**Screening of crystals of space group Imm2 that contain phosphorus for a specified shear modulus**

Among 11 crystals of space group Imm2 that contain phosphorus, the crystal with a shear modulus of 37.93 GPa, within 1.00 GPa, was searched for by calculating candidates individually with PET-OMAD-S in UPET. For reference, the previously calculated formation energy of each candidate is given in the table.

| candidate | formation energy (eV/atom) |
|---|---|
| AlGa2As2P | -0.384 |
| B3PN2 | -0.634 |
| Al2BAs2P | -0.212 |
| Ga2InP3 | -0.325 |
| AlIn2P3 | -0.320 |
| GaIn4Sb3P2 | -0.121 |
| AlIn2Sb2P | -0.123 |
| Al2In3Sb3P2 | -0.151 |
| GaIn4P5 | -0.233 |
| Al3AsPN | -0.574 |
| In5P3N2 | -0.028 |

Earlier data for crystals of space group Imm2 that contain phosphorus suggest that the formation energy and the shear modulus vary in opposite directions: where the formation energy is higher, the shear modulus is mostly lower. The choice of candidates followed this pattern.

For the first candidate, Al3AsPN, the calculation gave 47.68 GPa. With the result above the target, the search moved to AlGa2As2P, whose formation energy is higher at -0.384 eV/atom, and obtained 38.38 GPa. This crystal thus satisfies the target of 37.93 GPa and concludes the search.